# The biaxial strain in the (001) plane at which Si2Ge3Sn (C222) attains a chosen in-plane stress

For Si2Ge3Sn (C222), we searched for the biaxial strain in the (001) plane that brings the in-plane stress to −2.7 GPa, allowing a deviation of 0.2 GPa, using PBEsol as implemented in GPAW 26.7.0. Runs are available at -2, -1, +1 and +2 % and at no other settings.

A first run at +1 % returns 1.2 GPa.

The value so far is too high. Since more stretching needs more tensile stress, the next run moved to −1 %, which gave −1.3 GPa.

From a straight line through the last pair of results, the target should be reached near −2.1 %. The nearest setting available to us is −2 %, and it yields −2.7 GPa.

This is within the tolerance of the target value, so the search ends here after three runs.